We screen 10 films with (010) faces for a surface energy of 2.408 J/m², with a tolerance of 0.080 J/m². Each calculation uses PET-OMat-S+D3(BJ) in UPET 0.3.1 and treats a single candidate. The table gives the mean nearest-neighbour distance of the candidates, taken from earlier calculations.

| candidate | crystal structure | film | mean nearest-neighbour distance (Å) |
|---|---|---|---|
| MgSiN2(010) | Pna2_1 | 13.0 Å | 1.80 |
| Nb2AsP(010) | Pc | 14.5 Å | 2.52 |
| MgZnO2(010) | Cm | 4.9 Å | 1.92 |
| Mg4TeSe3(010) | Cm | 10.8 Å | 2.56 |
| Cd2HgTe2S(010) | Imm2 | 8.9 Å | 2.67 |
| AlGaB2N4(010) | Cm | 5.7 Å | 1.59 |
| GaInAsP(010) | Cm | 6.2 Å | 2.45 |
| AlGa2Sb2As(010) | Imm2 | 8.6 Å | 2.56 |
| ScAlIn2N4(010) | Cm | 6.9 Å | 1.96 |
| BiSbSe3(010) | Cc | 14.9 Å | 2.70 |

In earlier results for films with (010) faces, a larger mean nearest-neighbour distance usually accompanies a lower surface energy. Candidates are chosen with this in mind.

The search begins with AlGa2Sb2As(010). Its surface energy is 0.715 J/m². The result is too low. We therefore pick a crystal with a smaller mean nearest-neighbour distance: MgSiN2(010), at 1.80 Å. It gives 2.441 J/m². The search is complete after two runs, as this crystal meets the target within the tolerance.